Screening crystals of space group P-3m1 by minimum direct gap

This section searches 14 crystals of space group P-3m1 for a minimum direct gap of 4.7 eV within 0.2 eV. Each candidate is calculated in turn with r2SCAN+D3(BJ) in GPAW. Before these calculations, the crystal structures are relaxed with PBE+D3(BJ). The mean atomic mass of each candidate is already known and appears in the following table.

```
candidate  mean atomic mass (u)
GaInS2                     62.2
Sn2Se3S                    84.4
MgH2O2                     11.7
Mg3H4O5                    13.1
CdI2                      122.1
Al2SeS                     41.2
In2SeS                     85.2
MgB2F8                     18.0
Mg3H4Se5                   39.3
ZnB2I8                    100.2
MgAl2SnO6                  29.3
MgB2Cl8                    30.0
GeO2                       34.9
MgB2H8                      4.9
```

For crystals of space group P-3m1, earlier results link a higher mean atomic mass to a mostly smaller minimum direct gap, and the search relies on this link.

Our first calculation, for Mg3H4Se5, gives a minimum direct gap of 3.1 eV. Since the result is too low, the next candidate has a lower mean atomic mass. We choose Mg3H4O5 (13.1 u) and obtain 4.8 eV. With this value within the tolerance, the search has found its crystal after two runs.